The aim is to find which of 10 crystals that contain phosphorus has a Debye temperature of 525 K, within 10 K. The Debye temperature is calculated for one candidate at a time, with MACE-MPA-0 in MACE 0.3.16. For each candidate, the mean nearest-neighbour distance is available from earlier calculations. The table that follows gives these values.

```
candidate    structure  mean nearest-neighbour distance (Å)
Ca3PN            Pm-3m                                 2.57
Na6SbPS8           P-4                                 2.48
AlSb3P4           Pmm2                                 2.54
In4SbAsP2        P-4m2                                 2.65
Mg2Ge2Sb3P          C2                                 2.52
Hg3Sb2P4         P-43m                                 2.67
Al4AsP3           Amm2                                 2.39
GaB3P4           P-43m                                 2.04
Al4As3P          P-43m                                 2.43
Al2Ga4Sb3P3         Cm                                 2.46
```

The choice of candidates rests on earlier results for crystals that contain phosphorus. In these, the Debye temperature is mostly lower where the mean nearest-neighbour distance is larger.

Hg3Sb2P4 is calculated first. The result is 132 K.

A result that is too low calls for a smaller mean nearest-neighbour distance. The candidate GaB3P4 has 2.04 Å. It yields 591 K.

Since the result is too high, Al4AsP3 is chosen next for its larger mean nearest-neighbour distance of 2.39 Å. It yields 477 K.

The search ended after three runs without a match. The results so far and the rule that guided the search place the wanted crystal at a mean nearest-neighbour distance between 2.04 Å and 2.39 Å. None of the untried candidates has a mean nearest-neighbour distance in that interval. The closest result was that of Al4AsP3, at 477 K.